The target is a bulk modulus of 25 GPa, with a tolerance of 3 GPa. We compute candidates from 11 crystals that contain sodium one after the other, using MACE-MPA-0 in MACE 0.3.16.

Earlier calculations give the volume per atom for every candidate, as the following table shows.

| candidate | structure | volume per atom (Å³) |
|---|---|---|
| Na4MgZnSi2O8 | P1 | 13.166 |
| NaLiS2 | P3m1 | 19.862 |
| Na3LiI4 | P-43m | 42.764 |
| Na2LaLuO4 | I-4m2 | 14.774 |
| NaAlGe | half-Heusler | 21.711 |
| Na6SiSe | P-6m2 | 26.578 |
| Na10In2Se7S | Pm | 26.787 |
| Na4ZnCdS4 | I222 | 23.369 |
| Na6GeSe | P-6m2 | 27.139 |
| NaTaO3 | R3c | 12.253 |
| NaTi2AsC | P4mm | 19.899 |

Among crystals that contain sodium, a larger volume per atom has mostly gone together with a lower bulk modulus in earlier results, and the search makes use of this. For Na4MgZnSi2O8, the first candidate, we obtain a bulk modulus of 72 GPa. Too high. Next comes Na4ZnCdS4, with a larger volume per atom of 23.369 Å³. We obtain 27 GPa. That is within the tolerance, so the search has found its crystal.